The question here is at which pressure the minimum direct gap of Sn2Se3S (P3m1) reaches 0.83 eV, within 0.01 eV. I answered it with PBE+D3(BJ) calculations in GPAW 26.7.0. Keep in mind that we can run it at 0, 1.5, 3 and 4.5 GPa, and at no other setting.

I started at 0 GPa, which gave 0.94 eV. Next comes 3 GPa, with a result of 0.83 eV. The reason for this choice is that the first run, at an end of the available settings, gave a value that was too high, which leaves only one side open. This result is close enough to 0.83 eV, so no further runs are needed. The search took two runs in total.